The aim is a minimum direct gap of 3.514 eV, within 0.090 eV, among 9 films with (100) faces. Each candidate gets its own r2SCAN calculation in VASP. Known mean nearest-neighbour distances of the candidates, taken from earlier calculations:

```
candidate       crystal structure    film  mean nearest-neighbour distance (Å)
CsCSN(100)                   Pnma  15.9 Å                                1.791
Sc3InN4(100)               I4/mmm   4.5 Å                                2.170
Sr2TiSnO6(100)               I4/m   8.4 Å                                2.043
SrZnAsF(100)               P4/nmm   6.1 Å                                2.421
In3SbAs2(100)               I-4m2   4.4 Å                                2.632
BSbO4(100)                    I-4   7.2 Å                                1.519
SiGeO4(100)                  Cmmm  15.3 Å                                1.777
Al2InP3(100)                 Imm2   7.9 Å                                2.365
ZrSO(100)                  P4/nmm   3.6 Å                                2.265
```

Previous data on films with (100) faces link a larger mean nearest-neighbour distance to a smaller minimum direct gap in most cases, and that steers which candidate comes next. SrZnAsF(100) is calculated first and gives 1.046 eV. The result lies below the target, so the search moves to a smaller mean nearest-neighbour distance. SiGeO4(100), at 1.777 Å, gives 3.560 eV. That matches the target within tolerance, and the search ends with this crystal.